At which strain along [1-100] under uniaxial stress does the transverse strain of CuRhO2 (R-3m) come to -0.36 %, within 0.05 %? PET-OMAD-S calculations in UPET were used to find out. No runs could be made outside the settings -1.6, -0.8, +0.8 and +1.6 %.

The search started at +1.6 %, which gave -0.49 %. It was known that a crystal that is stretched in one direction usually shrinks across it. As the current value was too low, the search moved to -0.8 %, which gave 0.26 %.

With the target between the values at -0.8 % and +1.6 %, +0.8 % was chosen next, giving -0.24 %. No setting met the tolerance. The target of -0.36 % lay between the results for the neighbouring settings +0.8 % and +1.6 %, but neither result was close enough. The closest was +0.8 %, with -0.24 %. Linear interpolation between the two put the target at about +1.18 %.